### Search for a prescribed shear modulus among crystals of four elements

Using UPET with PET-OMat-S, we screen 15 crystals of four elements one by one for a shear modulus of 115 GPa within 4 GPa. Previously calculated volumes per atom of the candidates are given below.

\begin{tabular}{lrr}
\hline
candidate & structure & volume per atom (Å³) \\
\hline
Ni3PdSiGe & P3m1 & 12.3 \\
HfNbRuN3 & P3m1 & 10.8 \\
InAu2SnSb & P3m1 & 25.2 \\
MnFe3Co2Ni6 & Pm & 11.2 \\
Nb2Co2CuAg & Pmna & 14.5 \\
TiMoHN & R3m & 9.3 \\
Al3GaSbAs3 & Amm2 & 25.3 \\
Zr3HfNb2N6 & P3m1 & 11.7 \\
MnCo2Ni4Ru & Pmm2 & 11.5 \\
Li2GaPTe & P4/mmm & 20.3 \\
CaCr4CoO8 & F-43m & 11.6 \\
Al8CoNi5Cu2 & Cmmm & 12.2 \\
CoPt2Mo3Si3 & P3m1 & 16.2 \\
NiCuRh4S8 & F-43m & 16.8 \\
Ti4NiPt3Ge4 & R3m & 17.3 \\
\hline
\end{tabular}

Earlier results for crystals of four elements show that a larger volume per atom mostly goes with a lower shear modulus, which guides the choice. The calculation begins with CoPt2Mo3Si3 and yields 37 GPa. Too low. A smaller volume per atom is needed, so TiMoHN (volume per atom 9.3 Å³) is calculated, giving 118 GPa. The search stops here: this is the crystal sought.